Which of the crystals that contain chromium has the wanted maximum zone-centre phonon frequency without LO shift

The question was which of 13 crystals that contain chromium had a maximum zone-centre phonon frequency without LO shift of 433.31 cm⁻¹, within 20.00 cm⁻¹. We calculated the maximum zone-centre phonon frequency without LO shift one candidate at a time, with PET-OMat-S in UPET. We already had the mean atomic mass of all candidates. Here it is.

```
candidate          mean atomic mass (u)
CrSb (NiAs type)                   86.9
CrRuO3 (R3c)                       40.2
CrFeO3 (R32)                       31.2
MnCrAlSb (P2_1)                    63.9
NbCrSi4N6 (P-3m1)                  28.4
CrFeRh4Ge2 (R-3m)                  83.1
Nb2CrSi6 (C222)                    45.1
Zr2Ta3CrN6 (P3m1)                  71.8
TaCrN2 (P-6m2)                     65.2
CrFeNi2P2 (P-62m)                  47.9
Li4Cr3NiO8 (R-3m)                  23.2
Cr4AlGeC2 (P-6m2)                  41.5
CrWN (P4/nmm)                      83.3
```

For crystals that contain chromium, earlier data linked mean atomic mass and maximum zone-centre phonon frequency without LO shift. A higher mean atomic mass mostly came with a lower maximum zone-centre phonon frequency without LO shift. That guided which candidate we tried. A first calculation on Li4Cr3NiO8 gave a maximum zone-centre phonon frequency without LO shift of 563.11 cm⁻¹. This was too high. We picked CrRuO3, with a higher mean atomic mass of 40.2 u. The result was 541.40 cm⁻¹. That was too high. So a crystal with a higher mean atomic mass came next: MnCrAlSb, with 63.9 u. It gave 341.64 cm⁻¹. A linear estimate placed the target at a mean atomic mass of about 53.0 u. Among the remaining crystals, CrFeNi2P2 was closest at 47.9 u. It came out at 429.85 cm⁻¹. This crystal met the target of 433.31 cm⁻¹. The search ended.